The target is a density of 4.175 g/cm³ for MgSiAs2 (R-3m), within 0.007 g/cm³, and the variable to adjust is the biaxial strain in the (0001) plane. Each run was a calculation with PBE in SIESTA 5.4.2. In practice, runs were possible at the following settings and no others: 0, +1, +2 and +3 %.

A first run was made at 0 %, and the result is 4.275 g/cm³. It is known that stretching a crystal usually lowers its density. As the result up to this point was too high, this pointed towards +1 %, which gave 4.221 g/cm³.

The last two runs, joined by a straight line, point to about +1.9 %. At +2 %, the closest setting to that, the value is 4.171 g/cm³. This is close enough to 4.175 g/cm³ to meet the tolerance, and so the search ended.